Among 8 crystals that contain bromine, we look for one with a band gap of 3.08 eV within 0.20 eV, calculating the band gap with RPBE+D3 in GPAW 26.7.0 for one candidate at a time. Before these calculations, the crystal structures are relaxed with PBE+D3(BJ).

Each candidate comes with a known mean atomic mass, collected in the table below.

```
candidate          mean atomic mass (u)
Mg2BrCl3 (Cm)                        39
MgBr2 (CdI2 type)                    61
CaZn2CdBr8 (P-1)                     77
LiCuBr2 (P-4m2)                      58
Mg2Br3Cl (Cm)                        54
SbBr3 (C2/m)                         90
CuHgBr2 (P-4m2)                     106
CuAgBr2 (P-4m2)                      83
```

Earlier results establish a rule that holds for crystals that contain bromine: as the mean atomic mass rises, the band gap mostly falls. This rule steers the search.

We begin with Mg2Br3Cl, which gives 4.78 eV.

We continue with CaZn2CdBr8, whose mean atomic mass is higher at 77 u, because the last result is too high. This yields 3.10 eV.

With this value within the tolerance, the search has found its crystal after two runs.